Using the unnamed code with r2SCAN+D3(BJ)-ATM, a series of runs for CaO (rock salt) was made to locate the biaxial strain in the (001) plane that gives a volume per atom of 13.860 Å³ to within 0.030 Å³. Runs are restricted to 0, +1, +2 and +3 %.

At +3 %, the initial value is 14.272 Å³. It is known that stretching a crystal usually gives it more volume. With the current value too high, +1 % is chosen next and yields 13.850 Å³. The result meets the target of 13.860 Å³ within the tolerance, which ends the search.